Finding the biaxial strain in the (100) plane that gives GeSnS4 (I-4) the wanted minimum direct gap

The goal is a minimum direct gap of 3.242 eV for GeSnS4 (I-4), within 0.005 eV. We change the biaxial strain in the (100) plane and calculate the minimum direct gap with MVS, using VASP 6.6.1. Structure relaxation was a separate step. It used another method, HSE06. Only the settings 0, +1.5, +3 and +4.5 % can be used for the runs.

The first run is at 0 %. It gives 3.350 eV. The first setting was at the edge of the range. Its result is too high. The remaining settings all lie on one side of it. Next comes +3 %, which gives 3.303 eV.

We keep going in the same direction. At +4.5 % we get 3.243 eV. The result is within the tolerance. The search is done.